Calculations with PBEsol in Quantum ESPRESSO are used to find the biaxial strain in the (0001) plane that brings the density of LaCl3 (P6_3/m) to 4.022 g/cm³, within 0.010 g/cm³. Calculations are available only at the following settings: -4.5, -3, -1.5 and 0 %.

At 0 %, the first run yields 3.950 g/cm³. The value so far is too low. Since stretching a crystal usually lowers its density, the next run uses −3 %, which gives 4.090 g/cm³. A straight line through the last two runs reaches the target at about −1.5 %. The nearest available setting, −1.5 %, gives 4.019 g/cm³. The target of 4.022 g/cm³ is thus met within the tolerance, and the search stops here.

The following table gives every run in order of execution.

| strain (%) | density (g/cm³) |
|---|---|
| 0 | 3.950 |
| −3 | 4.090 |
| −1.5 | 4.019 |